**Finding the thickness of a film with (10-11) faces that gives NaSbO3 (R-3) a chosen band gap**

Using PBE in VASP, we look for the thickness of a film with (10-11) faces at which NaSbO3 (R-3) has a band gap of 1.865 eV, give or take 0.030 eV. Calculations are available only at the following settings: 4.5, 9, 13.5 and 18 Å.

We start at 4.5 Å and obtain 2.322 eV. With the first result too high and the first setting already at the edge of the range, there is only one direction left to search. Running 13.5 Å next gives 1.786 eV. The target is bracketed by the runs at 4.5 Å and 13.5 Å. A run at 9 Å, in between, gives 1.849 eV. The result is within the tolerance, which ends the search.